Among 10 crystals of space group P4/mmm, a crystal with an elastic constant C11 of 370.15 GPa, within 8.00 GPa, was sought. Candidates were calculated one after another with PET-OMat-S in UPET.

Values of the volume per atom for all candidates came from earlier calculations and are shown below.

```json
[
  {"candidate": "YAl7N8", "volume per atom (Å³)": 9.48},
  {"candidate": "Co2NiIr", "volume per atom (Å³)": 11.87},
  {"candidate": "FeAgPd6", "volume per atom (Å³)": 15.27},
  {"candidate": "TiCo2W", "volume per atom (Å³)": 13.07},
  {"candidate": "ZrTiCr2N4", "volume per atom (Å³)": 10.13},
  {"candidate": "LaPbBi2", "volume per atom (Å³)": 31.46},
  {"candidate": "Ba2VPO6", "volume per atom (Å³)": 12.73},
  {"candidate": "Mn6PtOsN2", "volume per atom (Å³)": 11.53},
  {"candidate": "Al4Ni3Rh", "volume per atom (Å³)": 12.46},
  {"candidate": "NbInNi2", "volume per atom (Å³)": 15.46}
]
```

Among crystals of space group P4/mmm, earlier results had shown that a larger volume per atom was mostly accompanied by a lower elastic constant C11. I used this to choose the next candidate.

1. The search began with Co2NiIr, which gave 343.04 GPa.
2. To bring the value up, the search moved to a smaller volume per atom: ZrTiCr2N4, with 10.13 Å³, gave 367.34 GPa.

The search therefore ended with this crystal, which came within the tolerance of the target.